The aim is to find the biaxial strain in the (001) plane at which the minimum direct gap of CdSe (zinc blende) reaches 1.273 eV, within 0.007 eV. This is determined with HSE06@PBE calculations in GPAW. Before the calculations, the structures were relaxed using PBEsol. Runs are available at 0, +0.8, +1.6 and +2.4 % and at no intermediate or further settings.

A first run at 0 % results in 1.373 eV. With the first run at the edge of the range giving too high a value, the search could only move in one direction. +1.6 % was therefore used next and gave 1.271 eV. This is sufficiently close to the target of 1.273 eV, so the search ends after two runs.